To find the biaxial strain in the (010) plane at which Cd6TeSe5 (Cm) has a volume per atom of 29.93 Å³ within 0.03 Å³, runs at several settings are calculated with r2SCAN in VASP. Calculations are available only at 0, +0.75, +1.5 and +2.25 %.

A first run at +2.25 % yields 30.57 Å³. The value found up to this point is too high. Stretching a crystal usually gives it more volume, so the search moves to +1.5 %, where the result is 30.35 Å³. A linear estimate from the two latest runs gives about +0.07 %. Running at 0 %, the closest available setting, yields 29.92 Å³. Since the value is now within the tolerance, no further runs are needed. The search took three runs in all.